Find, with PW91 in GPAW, the strain along [100] under uniaxial stress that gives TiO2 (Pnma) a band gap of 3.07 eV within 0.01 eV. Before these calculations, the structures were relaxed using PBEsol. Only the settings 0, +0.5, +1 and +1.5 % are available for runs.

The first run, at 0 %, gives 3.14 eV.
Since the first run, at an end setting, already gave a value that is too high, only one side is left. Next: +1 %, giving 3.01 eV.
Drawing a straight line through the last two results gives roughly +0.54 %. The closest setting, +0.5 %, yields 3.07 eV.
The result is close enough to 3.07 eV, so the search is complete after three runs.